Which of 8 crystals that contain indium has a density of states near the Fermi level of 0.34 states/eV per atom, within 0.02 states/eV per atom, is determined by calculating the density of states near the Fermi level for one candidate at a time with WC+SOC in Elk 10.4.9. Before these calculations, the structures were relaxed with PBEsol.

Known values of mean atomic mass for all candidates are given in the following table.

```
candidate	mean atomic mass (u)
LiInGe (half-Heusler)	64.80
InPt3 (Cu3Au type)	175.01
In2Au (antifluorite)	142.20
LiInPtSn (F-43m)	108.89
LiInSn (half-Heusler)	80.16
ZnIn (CsCl type)	90.10
InTe (rock salt)	121.21
Li2InAg (Heusler)	59.14
```

For crystals that contain indium, earlier results indicate that the density of states near the Fermi level is mostly higher where the mean atomic mass is higher. Candidates are chosen accordingly.

Calculation of the first candidate, LiInSn, yields 0.07 states/eV per atom. With the result too low, In2Au is calculated next, as its mean atomic mass of 142.20 u is higher. The value obtained is 0.35 states/eV per atom. This result is close enough to 0.34 states/eV per atom, and the crystal is taken as the one sought. In total, two runs were made.